Matching a target maximum zone-centre phonon frequency without LO shift within crystals of space group P3m1 that contain tellurium

I search 9 crystals of space group P3m1 that contain tellurium for a maximum zone-centre phonon frequency without LO shift of 250.14 cm⁻¹ ± 5.00 cm⁻¹, calculating one candidate after another with PBEsol in VASP.

Earlier calculations give the volume per atom of each candidate:

```
candidate    volume per atom (Å³)
MgZnCd2Te4                 32.493
ZnCd2TeS2                  25.777
Zn3HgTe2S2                 25.067
BeCd3TeSe3                 26.672
MgHg2Te3                   34.211
ZnCd5Te4Se2                31.117
ZnCd3TeSe3                 28.175
MgMnTe2                    31.975
HgPbTeSe                   35.871
```

I rely on a trend from earlier results for crystals of space group P3m1 that contain tellurium: those whose volume per atom is larger mostly have a maximum zone-centre phonon frequency without LO shift that is lower.

1. I start with MgZnCd2Te4, which gives 266.61 cm⁻¹.
2. Above the target, so the next candidate should have a larger volume per atom. MgHg2Te3, at 34.211 Å³, gives 247.00 cm⁻¹.

That puts it within the tolerance of the target, so this is the crystal sought, found after two runs.